At what biaxial strain in the (100) plane does the minimum direct gap of K4AgAuBi2 (C2/m) come to 1.073 eV, within 0.004 eV? This is settled by calculations with VASP 6.6.1 using PBEsol. In practice this question can only be addressed at -1, -0.5, 0, +0.5 and +1 %, since these are the only settings at which runs are possible.

The first run, at 0 %, gives 1.119 eV. This value is too high, and since a single run cannot show which direction to take, a second run is made at +1 %, giving 1.075 eV. The result is therefore close enough to the target, and the search concluded after two runs.